Search among crystals that contain nitrogen for a target minimum direct gap

Among 11 crystals that contain nitrogen, one with a minimum direct gap of 7.76 eV, within 0.30 eV, was sought. Each candidate was calculated in turn with GLLB-SC in GPAW 26.7.0. The structures used here came from an earlier relaxation with PBE. For all candidates the mean atomic mass was known in advance:

| candidate | structure | mean atomic mass (u) |
|---|---|---|
| Zr3Sn3N8 | R3 | 52.99 |
| ScAlN2 | P3m1 | 24.99 |
| GaInN2 | Pmn2_1 | 53.14 |
| Ga5InN6 | Cm | 45.62 |
| ScGa2BN4 | Pm | 31.41 |
| YScN2 | P4/mmm | 40.47 |
| AlGa7N8 | Cm | 39.19 |
| AlNO4 | I-4 | 17.50 |
| Si2N2O | Cmc2_1 | 20.04 |
| ZrSi2N4 | Cc | 29.06 |
| Ti5SiN8 | I-4 | 27.11 |

Among crystals that contain nitrogen, earlier results had shown that the minimum direct gap was mostly smaller where the mean atomic mass was higher. The candidates were picked with this in mind.

The first candidate was AlNO4, with a minimum direct gap of 9.88 eV. The result was too high. Next came Ti5SiN8, with a higher mean atomic mass of 27.11 u, which gave 2.49 eV. From the last two results, a linear estimate placed the target near a mean atomic mass of 20.26 u. The candidate closest to this, Si2N2O with 20.04 u, gave 7.78 eV. The crystal sought had been found, after three runs.